### Searching crystals that contain magnesium for a wanted elastic constant C13

The task: among 11 crystals that contain magnesium, find a crystal with an elastic constant C13 of 36.3 GPa, within 2.0 GPa. SevenNet with SevenNet-0 calculates one candidate after another. The table below lists the formation energy of every candidate, taken from earlier calculations.

```
candidate      structure  formation energy (eV/atom)
Mg2Ni2Sn          P4/mbm                      −0.204
MgZn4S5              R3m                      −0.925
MgZn5O6               R3                      −1.672
Mg2Hg3SeS4           R3m                      −0.605
Mg2ZrSiO6             R3                      −2.845
MgZnSiGeO6            R3                      −2.154
MgZn2SnO4          P-42m                      −1.554
MgZn6CdS8          P-42m                      −0.854
MgZn2Cd3Se2S4       P3m1                      −0.767
MgAlInO4             R3m                      −2.434
MgPbSeS              R3m                      −0.901
```

Among crystals that contain magnesium, a higher formation energy mostly goes with a lower elastic constant C13, as earlier results show. The search uses this to choose its candidates. For Mg2ZrSiO6, the first candidate, the calculated elastic constant C13 is 67.0 GPa. Too high, so we pick a crystal with a higher formation energy, namely MgZn5O6 at −1.672 eV/atom. It yields 94.8 GPa. The value for MgZn5O6 moves the wrong way. Clearly the formation energy is not all that counts. Since the value is too high, we choose Mg2Hg3SeS4, with a higher formation energy of −0.605 eV/atom. The calculation gives 31.9 GPa. The last two points, on a straight line, place the target near a formation energy of −0.680 eV/atom. We choose MgZn2Cd3Se2S4, whose formation energy of −0.767 eV/atom comes closest, and obtain 36.1 GPa. That matches the target of 36.3 GPa, and the search stops after four runs.